# Protocol: setting the density of Si5Ge3 (Amm2) through the share of Ge replaced by Sn

For Si5Ge3 (Amm2), the share of Ge replaced by Sn is to be found at which the density comes to 3.77 g/cm³ ± 0.03 g/cm³. Each setting is calculated with PBEsol in VASP 6.6.1. Within this protocol, a run can be made at each of 0, 33.3, 66.7 and 100 %, and at no setting outside this list.

The first run, at 0 %, gives 3.55 g/cm³.

At the outer end of the range, the first run fell short of the target. This leaves one direction open, and the protocol continues with 66.7 %. The value obtained there is 3.97 g/cm³.

From the last two results a linear estimate of 35 % follows. The nearest available setting to this is 33.3 %, which gives 3.77 g/cm³.

This value satisfies the tolerance, so the protocol stops at this point.